### Finding the pressure that gives ZrPbS (P4/nmm) a chosen lattice parameter c

At which pressure does the lattice parameter c of ZrPbS (P4/nmm) come to 8.1072 Å? The tolerance is 0.0020 Å. To answer this, I ran PBEsol calculations in Quantum ESPRESSO 7.5. We were limited to runs at 0, 0.5, 1 and 1.5 GPa.

The first calculation is at 0 GPa. The result is 8.1343 Å. So far the result is too high. Since pressure usually shortens the lattice parameters, the next setting should be 1 GPa. The run with 1 GPa gives 8.1069 Å. This value is close enough to 8.1072 Å. No further runs are needed.